The question here is which of 14 films that contain gallium has an electron affinity of 4.32 eV, within 0.06 eV, where the electron affinity is calculated with r2SCAN in VASP one candidate at a time. We start from the band gap of each candidate, which earlier calculations provide, as shown in the following table.

```
candidate	crystal structure	film	band gap (eV)
AlGa2Sb3(11-20)	P3m1	6.6 Å	0.248
AlGa2Sb2As(100)	Imm2	6.4 Å	0.183
Ga5Sb3As2(100)	Imm2	8.4 Å	1.015
Sr2GaSbO6(100)	I4/m	11.0 Å	1.519
Ga4SbAsP2(11-20)	R3m	8.1 Å	1.232
Ga2In3P5(100)	I-4m2	6.0 Å	0.667
GaIn2Sb2As(010)	Imm2	13.3 Å	0.251
GaAgSe2(110)	I-42d	4.2 Å	2.673
AlGa4As5(11-20)	R3m	6.0 Å	0.546
GaCuS2(110)	I-42d	3.8 Å	2.624
AlGa3As2P2(010)	Cm	5.9 Å	0.646
AlGaIn4As6(010)	Cm	18.9 Å	0.895
GaIn2AsP2(010)	Imm2	6.1 Å	0.784
Al3GaP2N2(11-20)	P3m1	3.5 Å	3.041
```

Among films that contain gallium, a larger band gap has mostly gone together with a smaller electron affinity in earlier results. We use this to choose the next candidate.

1. Starting with Ga2In3P5(100), the electron affinity is 4.69 eV.
2. The target lies below this value. The next crystal should have a larger band gap, and Ga4SbAsP2(11-20), at 1.232 eV, is chosen. Its result is 3.96 eV.
3. Fitting a straight line through the two most recent results gives a band gap of about 0.953 eV, and the nearest remaining candidate, AlGaIn4As6(010) at 0.895 eV, yields 4.18 eV.
4. Below target. A candidate with a smaller band gap is taken: GaIn2AsP2(010), band gap = 0.784 eV, giving 4.30 eV.

With this result the search is complete, as this crystal is the one we set out to find.